### Films with (11-20) faces: search for a crystal with the required surface energy

This record covers a search among 12 films with (11-20) faces for a surface energy of 0.90 J/m² within 0.05 J/m². The surface energy of each candidate was calculated individually, using SevenNet-l3i5 in SevenNet.

Values of mean nearest-neighbour distance for all candidates, taken from previous calculations, were as follows.

| candidate | crystal structure | film | mean nearest-neighbour distance (Å) |
|---|---|---|---|
| Al3CoCu(11-20) | P3m1 | 8.1 Å | 2.4137 |
| LaAgO2(11-20) | R-3m | 3.8 Å | 2.0833 |
| ZnS(11-20) | P6_3mc | 3.8 Å | 2.2635 |
| NaSnS2(11-20) | R-3m | 7.7 Å | 2.5979 |
| La2MgMnO6(11-20) | R-3 | 5.5 Å | 1.9978 |
| CrAgSe2(11-20) | R3m | 5.6 Å | 2.4707 |
| Sn2TeSe(11-20) | R-3m | 4.3 Å | 2.8340 |
| ZrTe(11-20) | NiAs type | 7.5 Å | 2.8786 |
| GaInSbP(11-20) | R3m | 8.4 Å | 2.5295 |
| PbAs2O6(11-20) | P-31m | 10.0 Å | 1.8876 |
| MgAlInO4(11-20) | R3m | 6.6 Å | 1.9213 |
| ZrWC(11-20) | P3m1 | 4.7 Å | 2.1189 |

The choice was guided by earlier results for films with (11-20) faces, among which a larger mean nearest-neighbour distance mostly went with a lower surface energy.

1. The initial candidate, ZrTe(11-20), yielded a surface energy of 0.81 J/m².
2. The value was below the target. Sn2TeSe(11-20) followed, with a smaller mean nearest-neighbour distance of 2.8340 Å, and yielded 0.14 J/m².
3. Against expectation from the mean nearest-neighbour distance, the result for Sn2TeSe(11-20) moved away from the target. The search was continued. With the result too low, the search moved to a smaller mean nearest-neighbour distance: GaInSbP(11-20) (2.5295 Å), which gave 0.24 J/m².
4. To bring the value up, a smaller mean nearest-neighbour distance was needed. ZnS(11-20), at 2.2635 Å, was calculated and returned 0.33 J/m².
5. Since the value fell short of the target, La2MgMnO6(11-20) was chosen for its smaller mean nearest-neighbour distance of 1.9978 Å. The result was 0.90 J/m².

The requirement was met, and no further crystals were examined.